The mean nearest-neighbour distance of HgGeO3 (R32) depends on the biaxial strain in the (0001) plane. We look for the biaxial strain in the (0001) plane at which it equals 1.983 Å, within 0.001 Å. All runs use PBEsol in VASP. Only the settings -3, -2, -1 and 0 % are available for the calculations.

A first calculation at 0 % yields 1.990 Å. We have a value that is too high. It is known that stretching a crystal usually moves its atoms apart. That points the search toward -1 %. With -1 % we obtain 1.982 Å. This is within the tolerance. The search ends here.